**Search among films with (111) faces for a set surface energy**

This entry records a search among 10 films with (111) faces for one with a surface energy of 0.716 J/m², within 0.070 J/m². Candidates are calculated one after another with PBE, using GPAW.

Each candidate's mean nearest-neighbour distance is already known from earlier work and is given in the table below.

```
candidate      crystal structure    film  mean nearest-neighbour distance (Å)
Rb2TiCl6(111)              Fm-3m  17.7 Å                               2.6262
In2Pt(111)          antifluorite  18.7 Å                               2.7918
PtSn2(111)              fluorite   7.6 Å                               2.8047
Cs2TeCl6(111)              Fm-3m  12.5 Å                               2.8238
K(111)                       bcc  16.8 Å                               4.4691
VPt3(111)             Cu3Au type   4.5 Å                               2.5490
Fe(111)                      bcc   9.8 Å                               2.4059
CeO2(111)               fluorite   6.3 Å                               2.3224
Fe3Pt(111)            Cu3Au type   8.6 Å                               2.6218
Fe3Pd(111)            Cu3Au type   6.5 Å                               2.6027
```

In earlier results for films with (111) faces, those with a larger mean nearest-neighbour distance have mostly had a lower surface energy. This trend, which holds for films with (111) faces, is used to guide the choice. The first calculation, for Fe3Pt(111), gives a surface energy of 1.911 J/m². This is too high, so a crystal with a larger mean nearest-neighbour distance is tried next: Cs2TeCl6(111), whose mean nearest-neighbour distance is 2.8238 Å. It gives 0.048 J/m². A linear estimate from the last two results points to a mean nearest-neighbour distance of roughly 2.7514 Å. The closest remaining candidate is In2Pt(111), at 2.7918 Å, which gives 0.724 J/m². At 0.724 J/m², In2Pt(111) falls within the tolerance, and the search ends after three runs.